Searching among crystals that contain tin for a chosen minimum direct gap

The task is to find, among 16 crystals that contain tin, a crystal with a minimum direct gap of 1.47 eV, within 0.10 eV. We calculate the minimum direct gap for one candidate after another, with rVV10 in the unnamed plane-wave code. Before starting, it helps to recall the formation energy of the candidates, known from earlier calculations:

| candidate | structure | formation energy (eV/atom) |
|---|---|---|
| CdSnBr4 | P4/nmm | -0.78 |
| GeSnTe2 | Pmn2_1 | -0.17 |
| GeSnBi4S8 | C2/m | -0.49 |
| Pt3SnSe4S4 | P2/m | -0.38 |
| Ge3Sn3Te3SeS2 | Cm | -0.32 |
| Ba2TiSnO6 | P4/mmm | -2.86 |
| Zn3SnTeSe3 | Pm | -0.47 |
| SnPbO2 | Cm | -1.27 |
| Sn2SeS | Pmn2_1 | -0.54 |
| GeSnBr4 | P4/nmm | -0.79 |
| GeSnF4 | P2_1 | -2.33 |
| SnPb3O4 | I4mm | -1.30 |
| GeSnS4 | P-3m1 | -0.37 |
| SnH9C3I | P2_1/m | -0.21 |
| GeSnTeSe | R3m | -0.29 |
| NbSn2BiO6 | Pmm2 | -1.79 |

In earlier results for crystals that contain tin, crystals whose formation energy is higher mostly have a minimum direct gap that is smaller. This gives us a reasonable order in which to try the candidates.

We begin with Zn3SnTeSe3, which gives 1.23 eV.

Since the value is too low, the next candidate should have a lower formation energy. We take Sn2SeS, with -0.54 eV/atom, which gives 0.97 eV.

Against our rule of thumb, Sn2SeS takes us away from the target. Other factors besides the formation energy must matter, and we proceed with the search. Since the value is too low, the next candidate should have a lower formation energy. We take GeSnBr4, with -0.79 eV/atom, which gives 1.37 eV.

This crystal is the one we were looking for, so the search ends here.